Target: volume per atom of WTeSe (P3m1) equal to 22.26 Å³ ± 0.06 Å³, varying the biaxial strain in the (0001) plane. Method: rev-vdW-DF2, run in Quantum ESPRESSO. Only the settings -3.6, -2.4, -1.2 and 0 % can be computed.

Run 1: at 0 %, result 23.08 Å³.

Present result: too high. Relevant relation: stretching a crystal usually gives it more volume. Next setting: -2.4 %. Result at -2.4 %: 22.24 Å³. With this result the target of 22.26 Å³ is reached within the tolerance, and the search stops.